We seek, among 11 crystals that contain cadmium, a crystal with a band gap of 3.0 eV. A deviation of 0.1 eV is accepted. Each candidate is calculated separately with mBJ, using VASP. The geometries were not relaxed with the same method. They had been relaxed with PBEsol in advance. Below, the candidates appear with their known mean atomic mass.

| candidate | structure | mean atomic mass (u) |
|---|---|---|
| Cd4Te3Se | P-4m2 | 114 |
| KCdF3 | cubic perovskite | 42 |
| ZnCd2Te3 | Imm2 | 112 |
| In2CdS4 | spinel | 67 |
| Zn2Cd3Hg5Te10 | P1 | 137 |
| Zn5CdSe3S3 | Cm | 64 |
| Mg2ZnCdO4 | P4/mmm | 36 |
| CdZnS2 | Cm | 60 |
| Cd4Te2SeS | P3m1 | 102 |
| Cd4Te2SeS | I-42m | 102 |
| ZnCd3Se2S2 | Pm | 78 |

The choice is guided by a trend. For crystals that contain cadmium, those with a higher mean atomic mass mostly show a smaller band gap.

1. The search starts with Cd4Te2SeS (I-42m), which gives 1.7 eV.
2. The result lies below the target. We therefore turn to a crystal with a lower mean atomic mass: ZnCd3Se2S2, at 78 u. Its value is 2.2 eV.
3. The last two results define a straight line. It reaches the target at a mean atomic mass of about 40 u. Among those left, KCdF3 is closest, at 42 u, and gives 6.6 eV.
4. A straight line through the last two results puts the target at a mean atomic mass of about 71 u. Of the remaining candidates, In2CdS4 comes nearest, at 67 u. It gives 2.8 eV.
5. A linear estimate from the last two results points to a mean atomic mass near 66 u. The closest candidate left is Zn5CdSe3S3, with 64 u. Its value is 3.0 eV.

With this result the target is met. The search ends here.